Goal: among 10 films that contain gallium, a crystal with a surface energy of 0.832 J/m² (within 0.060 J/m²). Each candidate was run singly with r2SCAN in the unnamed code.

Earlier calculations had given the mean nearest-neighbour distance for every candidate. These values are listed below.

| candidate | crystal structure | film | mean nearest-neighbour distance (Å) |
|---|---|---|---|
| AlGaInP3(010) | Imm2 | 7.9 Å | 2.37 |
| GaAlN2(11-20) | R3m | 4.7 Å | 1.83 |
| GaNiPdAs(010) | Pmn2_1 | 11.3 Å | 2.40 |
| Ga2O3(001) | C2/m | 22.6 Å | 1.85 |
| Al4GaP5(100) | Imm2 | 7.8 Å | 2.33 |
| Al2GaAsP2(010) | Imm2 | 7.8 Å | 2.35 |
| MgGa2SiN4(100) | I-42m | 6.8 Å | 1.81 |
| GaAlP2(11-20) | P3m1 | 7.7 Å | 2.32 |
| GaInP2(110) | Pmn2_1 | 10.7 Å | 2.40 |
| Ga5Sb3As2(100) | Imm2 | 8.4 Å | 2.52 |

Previous results for films that contain gallium had shown that the surface energy was mostly lower where the mean nearest-neighbour distance was larger. This was used to pick candidates.

A first calculation on GaAlN2(11-20) gave a surface energy of 2.350 J/m². Since the value was too high, the next candidate needed a larger mean nearest-neighbour distance. GaAlP2(11-20), at 2.32 Å, was run and gave 0.869 J/m². That matched the target of 0.832 J/m² within the tolerance, and the search among crystals stopped here.